Tuning SiSe2 (Ibam) to a set density through the biaxial strain in the (100) plane

For SiSe2 (Ibam), the biaxial strain in the (100) plane is changed until the density comes to 3.735 g/cm³, within 0.008 g/cm³. Method: PBE+D3(BJ). Program: VASP. Runs are available only at -1.5, -0.75, 0, +0.75 and +1.5 %.

First run: 0 %, giving 3.818 g/cm³. The value is too high, and stretching a crystal usually lowers its density. So +0.75 % comes next. It gives 3.776 g/cm³. A linear estimate from the last two runs puts the target at about +1.48 %. The next run is at +1.5 %, the nearest setting. Result: 3.737 g/cm³. This is within the tolerance. The search ends.